The task is to find which of 11 crystals of space group Cmce has a volume per atom of 15.0 Å³, to within 0.8 Å³. We work through the candidates one by one. The calculations use r2SCAN+rVV10 in VASP 6.6.1.

We already know the mean atomic mass for all candidates. The table shows these values.

<table>
<tr><th>candidate</th><th>mean atomic mass (u)</th></tr>
<tr><td>Ga</td><td>70</td></tr>
<tr><td>Se2C</td><td>57</td></tr>
<tr><td>Br</td><td>80</td></tr>
<tr><td>GeO</td><td>44</td></tr>
<tr><td>Te2C</td><td>89</td></tr>
<tr><td>PbBr2</td><td>122</td></tr>
<tr><td>CO2</td><td>15</td></tr>
<tr><td>In</td><td>115</td></tr>
<tr><td>SnO</td><td>67</td></tr>
<tr><td>CuO</td><td>40</td></tr>
<tr><td>Ag2Te</td><td>114</td></tr>
</table>

The choice was guided by earlier results for crystals of space group Cmce. In that group, those with a higher mean atomic mass mostly have a larger volume per atom.

The first candidate is Br. Its volume per atom comes out as 30.5 Å³.

Since the result is too high, we look for a lower mean atomic mass. CO2 has 15 u. Its result is 13.1 Å³.

Since the result is too low, we look for a higher mean atomic mass. CuO has 40 u. Its result is 9.9 Å³.

For CuO, the result went the wrong way. The rule of thumb does not hold here. The mean atomic mass alone does not decide the result. The search goes on. Since the result is too low, we look for a higher mean atomic mass. Se2C has 57 u. Its result is 28.3 Å³.

A linear estimate from the last two results gives a mean atomic mass of about 45 u. GeO is the closest of the remaining candidates, with 44 u. It gives 14.6 Å³.

This result is within the tolerance, so the search is over. This is the crystal we wanted.